**Finding the thickness of a film with (110) faces at which AlAs (zinc blende) has the desired electron affinity**

This search concerns AlAs (zinc blende): which thickness of a film with (110) faces brings its electron affinity to 4.29 eV, within 0.01 eV? Each run is a calculation with PBE in ABINIT 10.8.3. Runs may be made at 4.1, 8.1, 12.2 and 16.2 Å. No other settings are possible.

Starting at 4.1 Å, the result is 3.69 eV. Since the first run was made at an extreme setting and returned a value that was too low, the search can continue in one direction only. The next run used 8.1 Å and gave 4.18 eV. The direction was correct but the distance insufficient, so 12.2 Å is tried next. It yields 4.27 eV. The change was in the right direction but too small. A run further on, at 16.2 Å, gives 4.29 eV. Since this is within the tolerance, the search is closed, having taken four runs in total.

A summary of the runs, in the sequence in which they were made, is given below.

```json
[
  {"thickness (Å)": 4.1, "electron affinity (eV)": 3.69},
  {"thickness (Å)": 8.1, "electron affinity (eV)": 4.18},
  {"thickness (Å)": 12.2, "electron affinity (eV)": 4.27},
  {"thickness (Å)": 16.2, "electron affinity (eV)": 4.29}
]
```